There are 10 crystals that contain sulfur to choose from, and the goal is a maximum zone-centre phonon frequency without LO shift of 324.8 cm⁻¹ within 10.0 cm⁻¹. Candidates are calculated in turn with r2SCAN+D4 in the unnamed code. Every candidate has a known mean atomic mass, shown in the following table.

| candidate | mean atomic mass (u) |
|---|---|
| CdHgS2 (R3m) | 94.28 |
| GaInSeS (P3m1) | 73.89 |
| SiS2 (Ibam) | 30.74 |
| AlCuS2 (P6_3/mmc) | 38.66 |
| Ga2SiS (I-42d) | 49.90 |
| Zn4SeS3 (P3m1) | 54.58 |
| MgZnCd2S4 (Pm) | 55.34 |
| Cd2SeS (P4/mmm) | 83.96 |
| AlAgSiS4 (I-4) | 41.60 |
| SiS2 (C222_1) | 30.74 |

The choice follows a trend seen in earlier results for crystals that contain sulfur: those with a higher mean atomic mass mostly have a lower maximum zone-centre phonon frequency without LO shift.

I started with SiS2 (Ibam) and got a maximum zone-centre phonon frequency without LO shift of 625.5 cm⁻¹. Too high. The next candidate is Cd2SeS, whose mean atomic mass is higher at 83.96 u, and it gives 208.5 cm⁻¹. The straight line through the two most recent results crosses the target at a mean atomic mass of about 69.12 u. GaInSeS, at 73.89 u, is the closest candidate left and gives 312.7 cm⁻¹. The last result lies below the target. Going to a lower mean atomic mass, the choice is MgZnCd2S4 with 55.34 u, giving 344.1 cm⁻¹. No hit this time. The computed values point to a mean atomic mass between 55.34 u and 73.89 u for the crystal we are after, and no remaining candidate sits in that range. GaInSeS came closest with 312.7 cm⁻¹.